Screening sheets that contain oxygen for a target electron affinity

We go through 14 sheets that contain oxygen one at a time, computing the electron affinity with rev-vdW-DF2 in Quantum ESPRESSO 7.5, until one lands within 0.2 eV of 6.1 eV.

The band gaps of the candidates come from earlier calculations and are listed below.

```
candidate,form,band gap (eV)
WMoBr4O4,2 layers,0.9
CdH2O2,4 layers,1.7
PbC2O4,single layer,3.0
MgSn2O3,single layer,2.1
GeO,5 layers,1.2
V2Sn3O8,single layer,2.2
CrWO6,single layer,0.2
CdMoTeO6,2 layers,3.0
Hg2MoO4,2 layers,2.0
NiO2,3 layers,0.9
WO2,4 layers,1.1
Tl2O,single layer,1.0
GePbO2,single layer,2.4
WBr2O2,2 layers,0.6
```

For sheets that contain oxygen, earlier results link a larger band gap to a smaller electron affinity in most cases. That guides which candidate comes next.

The calculation for GeO, our first pick, gives 3.9 eV. Too low. We pick CrWO6 with a smaller band gap of 0.2 eV and obtain 8.5 eV. The linear estimate from the last two results points to a band gap near 0.7 eV. The closest remaining candidate is WBr2O2, at 0.6 eV. Result: 6.3 eV. That settles it. This crystal is the one sought, found after three runs.